**Young's modulus screening across crystals that contain oxygen**

Calculations with r2SCAN in VASP, done one candidate at a time, were used to find which of 11 crystals that contain oxygen has a Young's modulus of 322.30 GPa, within 8.00 GPa. The table lists the volume per atom for each candidate, from previous calculations.

```
candidate     structure  volume per atom (Å³)
SrCaTi2O6         Fm-3m                  11.7
LuBi2ClO4        P4/mmm                  16.5
SrO         zinc blende                  21.9
ZrSiGeSnO8        I-4m2                  11.3
Si3SnO8            Pmmm                   8.9
Ba2TiPbO6          P4mm                  14.6
CaGe2PbO6         Fm-3m                  10.9
SnO2               Pbcn                  11.9
Sr3MgO4           Pm-3m                  15.8
Zr3GeO8            Cmmm                  12.0
SnO2               Pa-3                  11.0
```

The choice is guided by earlier results for crystals that contain oxygen, where a larger volume per atom mostly came with a lower Young's modulus. The calculated Young's modulus of Sr3MgO4, the first candidate, is 163.62 GPa. Too low, so next a crystal with a smaller volume per atom: CaGe2PbO6 (10.9 Å³), which gives 317.51 GPa. This crystal meets the target within the tolerance. Total: two runs.